**Target minimum direct gap of LuPO4 (I4_1/amd): scan over pressure**

We searched for the pressure that brought the minimum direct gap of LuPO4 (I4_1/amd) to 9.034 eV, within 0.030 eV, using PBE0@PBE calculations in GPAW. Before these calculations, the structures were relaxed with PBEsol. Only the settings 0, 5, 10 and 15 GPa were accessible to the calculations.

The search began with a run at 10 GPa and a result of 9.263 eV. Because the value was too high and one run could not tell the direction, the next run was placed at 15 GPa. It gave 9.460 eV. Drawing a straight line through the last two results gave about 4.2 GPa for the target. The run at 5 GPa, the nearest possible setting, gave 9.040 eV. With this result inside the tolerance, the search was complete after three runs.